The target is a mean nearest-neighbour distance of 2.613 Å ± 0.004 Å for CeZrNi4 (F-43m). The biaxial strain in the (001) plane is varied, and each setting is evaluated with PET-OMat-S in UPET 0.3.1. Of all conceivable settings, runs are possible only at -3, -2, -1 and 0 %.

The first setting tested was 0 %, giving 2.640 Å.

It is known that stretching a crystal usually moves its atoms apart. Because the current value is too high, -2 % was chosen next, and it yielded 2.591 Å.

Joining the last two results by a straight line puts the target at roughly -1.1 %. At -1 %, the nearest available setting, the result was 2.615 Å.

This is within the tolerance of the target, and the search was ended after three runs.